Among 11 crystals that contain oxygen, I searched for one with a Fermi velocity of 1.805 ×10⁵ m/s, to within 0.200 ×10⁵ m/s, calculating candidates one by one with LDA in VASP. Before these calculations I relaxed the structures with PBE. For each candidate the table gives the known mean atomic mass.

\begin{tabular}{lr}
\hline
candidate & mean atomic mass (u) \\
\hline
Hf2CO (R-3m) & 96.25 \\
HfHClO (Pmm2) & 57.74 \\
YO (rock salt) & 52.45 \\
FeO (NiAs type) & 35.92 \\
MnCdO2 (R-3m) & 49.84 \\
NiO (rock salt) & 37.35 \\
TiHClO (Pmm2) & 25.08 \\
Ti2O (CdI2 type) & 37.24 \\
ZrHClO (Pmm2) & 35.92 \\
InCuO2 (P4mm) & 52.59 \\
CuO (P4\_2/mmc) & 39.77 \\
\hline
\end{tabular}

Among crystals that contain oxygen, a higher mean atomic mass has mostly gone with a higher Fermi velocity in earlier results, so I let that guide which candidate to try. For InCuO2, the first candidate, I get 4.809 ×10⁵ m/s. Too high, so I move to a lower mean atomic mass and pick TiHClO (25.08 u). The result is 1.701 ×10⁵ m/s. This crystal meets the target within the tolerance, and I stopped after two runs.